Which of 13 crystals that contain tungsten has a formation energy of -0.165 eV/atom, within 0.020 eV/atom? To answer this, the formation energy was calculated for one candidate at a time with PET-MAD-S 1.6 in UPET.

Each candidate's volume per atom has been obtained in earlier calculations. The values are summarised in the following table.

| candidate | structure | volume per atom (Å³) |
|---|---|---|
| WMoSi2Ge2 | Amm2 | 14.14 |
| WGeTe8 | P422 | 32.54 |
| WSiGe | Pmmn | 14.19 |
| WMoB8 | Pmmm | 8.42 |
| TaWN2 | P-3m1 | 10.39 |
| TaWMo2Si4Ge4 | Imm2 | 14.39 |
| WMo2N3 | P6_3/mmc | 9.99 |
| TaNbW2Si8 | P-1 | 13.86 |
| W2Mo3N5 | P-6m2 | 10.11 |
| WMoC | P2_1/c | 12.44 |
| W5Te8 | C2/m | 24.00 |
| TaW3CN3 | P3m1 | 10.42 |
| Cu3W4 | P6/mmm | 13.94 |

For crystals that contain tungsten, earlier results indicate that the formation energy is mostly higher where the volume per atom is larger. This relation was used to choose candidates. The search opens with WMo2N3, whose formation energy comes out at -0.447 eV/atom. Below target. Next is TaWMo2Si4Ge4, chosen for its larger volume per atom (14.39 Å³), with the result -0.175 eV/atom. This matches -0.165 eV/atom within the tolerance, and the search ends with this crystal.